## Screening crystals of space group P-6m2 for a chosen volume per atom

The aim was to find, among 10 crystals of space group P-6m2, one whose volume per atom is 14.27 Å³ to within 0.20 Å³. I used PBEsol in VASP and calculated one candidate at a time.

The known mean atomic mass of the candidates is as follows.

| candidate | mean atomic mass (u) |
|---|---|
| InPd2Sb | 112 |
| Ga2CuSnN4 | 47 |
| Al3Ir | 68 |
| K2SnPbO4 | 59 |
| Ni2BiSb | 112 |
| GaIn2BTe6 | 108 |
| Ni2TeSe | 81 |
| ZrV9 | 55 |
| ScZrInC | 66 |
| Zr2PbO3 | 73 |

I relied on a trend seen in earlier results for crystals of space group P-6m2: where the mean atomic mass is higher, the volume per atom is mostly larger as well.

My first calculation was for Ni2TeSe. The result is 16.25 Å³.

The result lies above the target, so the next candidate was Zr2PbO3, with a lower mean atomic mass of 73 u. Its result is 14.35 Å³.

So this is the crystal that the search was meant to find, reached after two runs.